The task is to find which of 12 gallium-doped crystals comes to a substitution energy of 3.720 eV, allowing 0.200 eV. The candidates are calculated with HSE06 in the unnamed plane-wave code, one at a time.

For each candidate, the distance to the site's neighbours has been calculated before, and the values are given in the table below.

```
candidate,crystal structure,defect,mean distance to neighbours (Å)
Mo5Si3,I4/mcm,"Ga-doped, cell of 32 atoms",2.594
BN,wurtzite,"Ga-doped, cell of 72 atoms",1.788
ZnGeO3,R3c,"Ga-doped, cell of 40 atoms",1.943
InRh,CsCl type,"Ga-doped, cell of 32 atoms",2.689
CaNiGe,P4/nmm,"Ga-doped, cell of 24 atoms",2.435
TaC,rock salt,"Ga-doped, cell of 54 atoms",2.208
CoSi2,fluorite,"Ga-doped, cell of 24 atoms",2.491
TiAlCu2,Heusler,"Ga-doped, cell of 32 atoms",2.610
InAg2BSe4,I-4,"Ga-doped, cell of 32 atoms",2.449
In2Pt,antifluorite,"Ga-doped, cell of 24 atoms",2.686
YB6,Pm-3m,"Ga-doped, cell of 28 atoms",2.006
InPd3,I4/mmm,"Ga-doped, cell of 32 atoms",2.786
```

Earlier results for gallium-doped crystals show that those with a larger distance to the site's neighbours mostly have a lower value of the substitution energy. This was used to guide the choice of candidates.

Starting with Ga-doped InPd3, the substitution energy comes out as 0.109 eV.

This is too low, so the next candidate has a smaller distance to the site's neighbours: Ga-doped TaC, with 2.208 Å. It gives 3.806 eV.

The result is within the tolerance, which means this crystal is the answer, found after two runs.